Which biaxial strain in the (11-20) plane gives ZnSiN2 (P3m1) a volume per atom of 10.94 Å³, to a tolerance of 0.02 Å³? Runs with PBE in VASP 6.6.1 settle the question. The available runs are limited to the settings 0, +1, +2 and +3 %.

At 0 %, the starting point, the result is 10.77 Å³. The search has so far produced a value that is too low. Because stretching a crystal usually gives it more volume, it proceeds to +2 %, where the result is 11.09 Å³. From the last two runs, a linear estimate puts the target at about +1.1 %. At +1 %, the nearest setting to this, the result is 10.93 Å³. This falls within the tolerance of the target, so the search ends.

The following table gives every run, in the sequence in which it was performed.

```
strain (%),volume per atom (Å³)
0,10.77
2,11.09
1,10.93
```